The target is a minimum direct gap of 6.790 eV for Li2O (antifluorite), within 0.020 eV, and the setting to find is the biaxial strain in the (110) plane. The runs used r2SCANh in the unnamed plane-wave code. Before these calculations, the structures were relaxed with r2SCAN, a different method. The available settings for runs are 0, +0.8, +1.6 and +2.4 %, and no others.

Starting at 0 % gives 7.054 eV.

With the first run at the limit of the range giving a value that was too high, every remaining setting lies on one side of it. Next in line was +0.8 %, which gave 6.929 eV.

The last two runs give a linear estimate of about +1.69 %. The next run is at +1.6 %, the nearest setting, and gives 6.803 eV.

This meets the target of 6.790 eV within the tolerance, and the search stops after three runs.